The aim is to find the strain along [001] under uniaxial stress at which the volume per atom of AlGaIn2As4 (P-42m) reaches 25.478 Å³, within 0.010 Å³. Calculations with r2SCAN in VASP 6.6.1 are used to answer this. The choice is limited to -0.8, 0, +0.8 and +1.6 %, because runs were possible only at these settings.

A first run at +0.8 % results in 25.571 Å³. Up to this point the value was too high. It is known that stretching a crystal usually gives it more volume, so the search moved to -0.8 % and obtained 25.437 Å³. A linear estimate from the last two runs puts the target at about -0.31 %, so the next run is at 0 %, the nearest setting available. It gives 25.503 Å³. Settings -0.8 % and 0 % are neighbours, and their results bracket 25.478 Å³. Since neither result falls within the tolerance, no setting was found. The closest result, 25.503 Å³, belongs to 0 %. A linear estimate places the target at about -0.30 %.